This search looks for the pressure at which Mg2Si (antifluorite) has a band gap of 0.389 eV, within 0.004 eV. Each run uses r2SCAN in VASP. Runs are available only at 0, 1.5, 3 and 4.5 GPa.

The first run, at 0 GPa, gives 0.443 eV. The starting setting was the most extreme one available. Its value exceeded the target. Settings on the far side do not exist, so the search moved the other way. With 1.5 GPa, the value is 0.415 eV. A linear estimate from the last two runs puts the target near 2.9 GPa. The closest setting is 3 GPa, which gives 0.388 eV. This is within the tolerance of the target, so the search stops.